Target: a lattice parameter a of 3.5292 Å for WTe2 (single layer), within 0.0060 Å, set by share of W replaced by Nb. Runs use PBEsol in GPAW. Calculations are available only at 0, 25, 50, 75 and 100 %.

A first run at 100 % yields 3.6075 Å. Since the first run, at an extreme setting, came out too high, only the settings on one side remain. Setting 50 % follows and gives 3.5267 Å. This meets the target within the tolerance, and no further runs are needed.